The question here is which strain along [110] under uniaxial stress brings the volume per atom of MgSc (CsCl type) to 23.273 Å³, within 0.020 Å³. We answer it with r2SCAN calculations in VASP. The choice is limited to the settings that can actually be calculated, namely -1.6, -0.8, 0, +0.8 and +1.6 %.

At +1.6 %, the first calculation comes out at 23.468 Å³. With the current value too high, we can use a simple physical fact. Stretching a crystal usually gives it more volume. Following this, the search moves to 0 % and obtains 23.271 Å³. This is close enough to the target of 23.273 Å³, and the search stops.